The target is a minimum direct gap of 0.621 eV for ZrRuN2 (R-3m), with a tolerance of 0.010 eV. The biaxial strain in the (0001) plane is varied between runs, each calculated with PBE in Quantum ESPRESSO 7.5. At settings other than -2, -1, 0, +1 and +2 %, no runs could be done.

Starting at +1 %, one obtains 0.744 eV. As the value is too high and its dependence on the setting is not yet known, a second calculation is performed at -1 %. It yields 0.649 eV. By a linear estimate based on the last two runs, the target lies at about -1.6 %. The next run is therefore at -2 %, with the result 0.595 eV. The settings -2 % and -1 % are adjacent, and the target of 0.621 eV lies between their results, but neither result falls within the tolerance. The closer of the two is -2 %, with 0.595 eV. Linear interpolation between them reaches the target at about -1.5 %.